**Selecting among crystals of four elements by minimum direct gap**

The question is which of 9 crystals of four elements has a minimum direct gap of 2.7 eV, within 0.2 eV. The minimum direct gap is calculated for one candidate at a time, with r2SCAN in VASP 6.6.1. The geometries come from an earlier relaxation with PBE, a separate method. Before the search, the mean atomic mass is known for all candidates. Here are the values.

| candidate | mean atomic mass (u) |
|---|---|
| YAlSi2O7 (C2/m) | 26 |
| YSc2InN4 (R3m) | 44 |
| Al6Cd4SO12 (I-43m) | 36 |
| AlInCdO4 (R3m) | 45 |
| Si2GeCO8 (P3) | 22 |
| Mg2Cd2Te3Se (Amm2) | 92 |
| Li2TiMoO6 (R3) | 25 |
| Na3PH6O7 (R3) | 13 |
| Na3Bi2PS6 (P-3m1) | 59 |

We use a rule from earlier results for crystals of four elements. In these crystals, the minimum direct gap mostly falls as the mean atomic mass rises. So a higher mean atomic mass points to a smaller minimum direct gap.

The search begins with AlInCdO4, which gives 1.5 eV. The value lies below the target. So the next candidate should have a lower mean atomic mass. We take Si2GeCO8, whose mean atomic mass is 22 u. The result is 4.7 eV. A straight line through the last two results puts the target at a mean atomic mass of about 36 u. Among the remaining candidates, Al6Cd4SO12 comes nearest, at 36 u. It gives 3.3 eV. The last two results define a straight line. That line reaches the target at a mean atomic mass of about 42 u. Of the candidates left, YSc2InN4 is nearest (44 u). It yields 2.0 eV. This search did not find a suitable crystal. For the target of 2.7 eV, the wanted mean atomic mass should lie between 36 u and 44 u. This range follows from the results so far and from the rule used in the search. No candidate still to be tried falls in it. The closest result in four runs was 3.3 eV, found for Al6Cd4SO12.